The question here is at which share of Si replaced by Ga the lattice parameter c of SiGeC (C2/m) reaches 5.019 Å, within 0.007 Å. We answer it with calculations using PET-OMAD-S in UPET 0.3.1. Keep in mind that runs exist for 0, 8.33, 12.5 and 25 % only.

The search begins with a run at 0 %. The result is 4.958 Å. The first run was made at an extreme setting, and the result was below the target. Only one side of the range is left to try. With 8.33 % the value is 4.999 Å. The last two runs, joined by a straight line, point to about 12.4 %. The nearest available setting is 12.5 %. It gives 5.022 Å. Since this is within the tolerance, the search is complete.

The runs described so far are summarised below, in the order in which they were made.

| share replaced (%) | c (Å) |
|---|---|
| 0 | 4.958 |
| 8.33 | 4.999 |
| 12.5 | 5.022 |